Using r2SCAN+D3(BJ) in VASP 6.6.1, candidates from 10 crystals of three elements are calculated one after the other until one has a transverse speed of sound within 0.100 km/s of 5.183 km/s.

Known mean atomic mass for all candidates:

| candidate | structure | mean atomic mass (u) |
|---|---|---|
| SrSnO3 | cubic perovskite | 50.87 |
| Cd2SeS | P-4m2 | 83.96 |
| Ga2SeS | Cm | 62.62 |
| BaSnO3 | cubic perovskite | 60.81 |
| MgGeAs2 | I-42d | 61.69 |
| Si2SnC | I-42d | 46.72 |
| In3As2P | Imm2 | 87.55 |
| Ga2AsP | P-4m2 | 61.34 |
| Cd2TeS | P-4m2 | 96.12 |
| Si2GeC | I-42d | 35.20 |

Earlier results for crystals of three elements show that those with a higher mean atomic mass mostly have a lower transverse speed of sound. This guides the choice among the candidates. SrSnO3 is calculated first and gives 4.074 km/s. With the value too low, Si2GeC comes next for its lower mean atomic mass of 35.20 u, and it gives 5.245 km/s. This is the crystal we were looking for, so the search stops here.